The question here is at which biaxial strain in the (0001) plane the volume per atom of BaSr2Cl6 (P-6) reaches 24.44 Å³, within 0.06 Å³. Calculations with PBEsol in VASP 6.6.1 are used to answer it. Within this work, runs are possible at -4.5, -3, -1.5 and 0 % and at no other settings.

The first run, at 0 %, gives 25.64 Å³.

It is known that stretching a crystal usually gives it more volume. With the present value too high, the next run therefore uses -3 %, which yields 24.87 Å³.

The last two runs, joined by a straight line, place the target at about -4.7 %. At -4.5 %, the nearest setting to that, the result is 24.47 Å³.

Here the tolerance is met, and the search stops after three runs in total.